Search among 16 crystals of three elements for a Young's modulus of 41.55 GPa, within 10.00 GPa. Each Young's modulus is calculated separately, with MACE-MPA-0 in MACE. Below is the volume per atom for each candidate, taken from earlier calculations.

```
candidate,volume per atom (Å³)
Mg2ZnAu3 (R-3m),18.745
Al2SbAs (P-4m2),26.355
ZrNiO3 (R-3),11.822
In2AsP (Ima2),28.089
VGaO4 (Cmmm),10.317
Zr6CN5 (Cmmm),12.339
CuPSe (Pnma),19.690
CoNi5Pt2 (Immm),12.360
Zn6CuO7 (Imm2),12.384
TaNb7P8 (Fmm2),15.496
AlCd2Cu (Pm),18.608
Ni3Cu3Sn2 (P-6m2),13.640
CoAuSn (I4/mmm),17.568
AlCu5Hg2 (I4/mmm),14.657
Co4Ni5Mo3 (P4/mmm),11.764
Mn2FeSn (Ama2),14.174
```

Among crystals of three elements, earlier results link the two properties. When the volume per atom is larger, the Young's modulus is mostly lower. The choice follows this. For CoAuSn, the first candidate, the calculation gives 58.62 GPa. The result is above the target. So the next pick is AlCd2Cu, with a larger volume per atom of 18.608 Å³. It gives 45.91 GPa. The result is within the tolerance. The search ends with this crystal.